# Search for a target longitudinal speed of sound among crystals of three elements

The search seeks, among 9 crystals of three elements, one with a longitudinal speed of sound of 3.4 km/s to within 0.1 km/s, calculating each candidate in turn with PBEsol in the unnamed plane-wave code. The table lists the mean nearest-neighbour distance of each candidate as obtained in earlier calculations.

```
candidate,mean nearest-neighbour distance (Å)
CuAg3Br4 (P-43m),2.510
MgCdO2 (R-3m),2.190
AlFe6Ge2 (P-62m),2.429
In3Ni2Ag (Cmmm),2.644
AlGa5N6 (R3),1.923
TaNbP2 (Pmma),2.515
InCuAu2 (I4/mmm),2.825
VMoGe4 (Cmmm),2.649
Sc2InF9 (Cmmm),2.015
```

Candidates are selected according to a trend among crystals of three elements: earlier results show that a larger mean nearest-neighbour distance mostly goes with a lower longitudinal speed of sound.

1. The first calculation, of MgCdO2, yields 6.2 km/s.
2. To lower the result, VMoGe4, with a larger mean nearest-neighbour distance of 2.649 Å, is calculated next: 6.4 km/s.
3. With VMoGe4 the result moved away from the target, so mean nearest-neighbour distance is an imperfect guide. To lower the result, InCuAu2, with a larger mean nearest-neighbour distance of 2.825 Å, is calculated next: 3.4 km/s.

This meets the target of 3.4 km/s within the tolerance, so the crystal is the one looked for.